# Screening crystals of three elements by band gap

Using RPBE in GPAW, candidates among 13 crystals of three elements are calculated one by one until one has a band gap within 0.100 eV of 2.221 eV. All structures come from an earlier relaxation with PBEsol, a different method.

For all candidates, the mean atomic mass is given below:

```
candidate  structure  mean atomic mass (u)
Ce2TiO6        P-3m1                    47
NiPb2N2       I4/mmm                   100
Ga3InAs4       P-4m2                    78
Bi2SeO2       I4/mmm                   106
Co3IrSi4          R3                    60
SnSiO4        P2_1/c                    35
Ga4SiO8         C2/m                    33
LaCo2P2       I4/mmm                    64
BaZn2F6        P-3m1                    42
TiMoC2          R-3m                    42
Fe3NiN         Pm-3m                    48
Ge2Sb2Te5         Cm                   114
ScAgS2           R3m                    54
```

Since earlier results for crystals of three elements mostly pair a higher mean atomic mass with a smaller band gap, this trend directs the search.

Candidate one, Fe3NiN, has a band gap of 0.000 eV. That is too low, so a crystal with a lower mean atomic mass comes next: SnSiO4, with a mean atomic mass of 35 u. It gives 2.236 eV. The search therefore ends here, after two runs, with the crystal that reaches 2.221 eV.